Target: an ionisation energy of 4.75 eV, within 0.01 eV, for Si (diamond). Setting varied: thickness of a hydrogen-capped film with (111) faces. Method: PBEsol in Quantum ESPRESSO 7.5. Before these calculations, all structures had been relaxed with PBE. Calculations are available only at 6.3, 9.5, 12.6 and 15.8 Å.

The search starts at 15.8 Å, which gives 4.71 eV.

Starting from an end of the range gave a value that was too low. All remaining settings lie on one side, and 12.6 Å is next. The result is 4.75 eV.

That result meets the target of 4.75 eV within the tolerance. The search stops after two runs.